The goal is the biaxial strain in the (111) plane that brings the band gap of BP (zinc blende) to 0.93 eV, with a tolerance of 0.03 eV. The runs use PBEsol+D3(BJ) in VASP 6.6.1. For this question, the workflow performs runs at -4.5, -3, -1.5 and 0 % and at no intermediate setting.

Starting at −3 %, the calculation gives 0.75 eV. The value lies below the target. A single run gives no direction, so we try −4.5 % next and obtain 0.45 eV. From a linear estimate on the last two points, the target lies at about −2.1 %. The run at the nearest setting, −1.5 %, gives 0.95 eV. The target of 0.93 eV is met within the tolerance, so no further run is needed.